The aim is to find the biaxial strain in the (100) plane that brings the Fermi velocity of SnBi (I-4m2) to 11.6 ×10⁵ m/s, within 0.1 ×10⁵ m/s. This is done by a sequence of calculations with PBEsol in the unnamed code. The settings open to calculation are restricted to 0, +1.2, +2.4 and +3.6 %.

The search is begun at +3.6 %, where 12.0 ×10⁵ m/s is obtained.

The first run was made at the outermost setting available, and the value it gave lies above the target. Only settings on one side therefore remain, and the next run is made at +2.4 %, which gives 11.6 ×10⁵ m/s.

Since this falls within the tolerance, the search is complete, two runs having been made.